**Tuning the density of ZrTiN2 (P4/mmm) by pressure**

At which pressure does the density of ZrTiN2 (P4/mmm) reach 6.277 g/cm³, within 0.007 g/cm³? Calculations with PBE in CP2K answer the question. Calculations are available only at 0, 1.5, 3 and 6 GPa.

Starting at 3 GPa, the result is 6.317 g/cm³.

The value found up to this point is too high. Pressure raises the density, so the search moves to 1.5 GPa, where the result is 6.281 g/cm³.

Since the value is now within the tolerance, no further runs are needed. The search took two runs in all.